Finding a crystal with a target Young's modulus among crystals of two elements

Using SevenNet-0 in SevenNet, we compute the Young's modulus of 10 crystals of two elements one by one until a candidate reaches 143.5 GPa within 4.0 GPa. Earlier calculations give the following values of volume per atom for the candidates.

| candidate | structure | volume per atom (Å³) |
|---|---|---|
| Fe3Mo | Fm-3m | 12.3 |
| Ni3Sn | Cu3Au type | 12.9 |
| MgS | wurtzite | 23.1 |
| NiPd3 | Cu3Au type | 14.4 |
| YbPd5 | P6/mmm | 18.2 |
| YS | rock salt | 21.3 |
| NiAs2 | Pa-3 | 16.2 |
| Hf2Co | I4/mcm | 17.9 |
| SmS | rock salt | 22.8 |
| AlN | rock salt | 8.4 |

The choice of candidates follows a trend seen in earlier results for crystals of two elements. In these, a larger volume per atom usually comes with a lower Young's modulus.

The first candidate is YS, whose Young's modulus comes out at 77.3 GPa.

To bring the value up, we move to YbPd5, which has a smaller volume per atom (18.2 Å³). Its result is 113.3 GPa.

From a straight line through the two most recent results, the target corresponds to a volume per atom of about 15.6 Å³. The closest remaining crystal is NiAs2 (16.2 Å³), with a result of 65.6 GPa.

NiAs2 departs from the expected trend and moves the value away from the target. Other factors than the volume per atom play a role, and the search continues. Since the result is too low, the next candidate has a smaller volume per atom. Fe3Mo (12.3 Å³) gives 151.4 GPa.

A straight line through the last two results puts the target at a volume per atom of about 12.7 Å³. Of the remaining candidates, Ni3Sn comes closest (12.9 Å³) and gives 144.6 GPa.

This crystal fulfils the criterion, which concludes the search.